# Screening crystals of space group P-3m1 that contain sulfur for a chosen density

Out of 11 crystals of space group P-3m1 that contain sulfur, we wanted the one whose density is 9.267 g/cm³, give or take 0.200 g/cm³. Each candidate was calculated in turn with PBE+D3(BJ), using VASP. The table below gives the mean atomic mass of each candidate, which was known in advance.

| candidate | mean atomic mass (u) |
|---|---|
| GeSnSe2S2 | 69 |
| Ti3TaS8 | 48 |
| TiVS4 | 38 |
| NbReS4 | 68 |
| TiPb2Se2S4 | 83 |
| VSn3Se4S4 | 71 |
| Al2SeS | 41 |
| ReSeS | 99 |
| Hf2TaSe2S4 | 92 |
| TaPt2Se2S4 | 95 |
| NbPtS4 | 69 |

The choice is guided by earlier results for crystals of space group P-3m1 that contain sulfur: in those, a higher mean atomic mass mostly came with a higher density.

For the first run I took TiPb2Se2S4, and the result is 6.135 g/cm³. The value is too low. Going to a higher mean atomic mass leads to TaPt2Se2S4 at 95 u, which gives 8.274 g/cm³. This is less than the target, which points toward a higher mean atomic mass. ReSeS, with 99 u, gives 9.164 g/cm³. That does it: ReSeS gives 9.164 g/cm³, within range of 9.267 g/cm³, after three runs in total.